Among 13 crystals of four elements, we look for a minimum direct gap of 3.22 eV, give or take 0.10 eV. The candidates are calculated one after another using PBEsol in Quantum ESPRESSO 7.5. All calculations start from structures relaxed earlier with PBE. The candidates and their mean atomic mass, which is known in advance, are as follows.

| candidate | mean atomic mass (u) |
|---|---|
| Li2TaSbO6 (R3) | 41.3 |
| MgSn2PbO6 (R3) | 56.5 |
| BaCaTi2O6 (Amm2) | 36.9 |
| AlGaCu2O4 (P-3m1) | 36.0 |
| Al2GaBN4 (P3m1) | 23.8 |
| LiTa2AuO6 (R3) | 66.2 |
| SrZr2PbO6 (Cm) | 57.3 |
| Sr2HfSnO6 (I4/m) | 56.8 |
| ZnSnTeSe (R3m) | 97.7 |
| LaCuNCl (R3m) | 63.0 |
| Pb5Te2SeS2 (I4mm) | 143.4 |
| Zn5Pb2SeS6 (R3m) | 72.3 |
| ScAl2BN4 (Pm) | 20.7 |

Earlier results for crystals of four elements show that those with a higher mean atomic mass mostly have a smaller minimum direct gap. We use this to guide the choice.

1. Our first calculation is for LaCuNCl, and it gives a minimum direct gap of 2.13 eV.
2. Since the result is below the target, we pick a crystal with a lower mean atomic mass, namely AlGaCu2O4 (36.0 u). It gives 1.91 eV.
3. The rule of thumb does not hold for AlGaCu2O4, whose result moved away from the target. Other factors besides the mean atomic mass matter, so we carry on. We need to go up, so we try a lower mean atomic mass: ScAl2BN4 at 20.7 u, which gives 3.19 eV.

This is close enough, so the search ends with this crystal after three runs.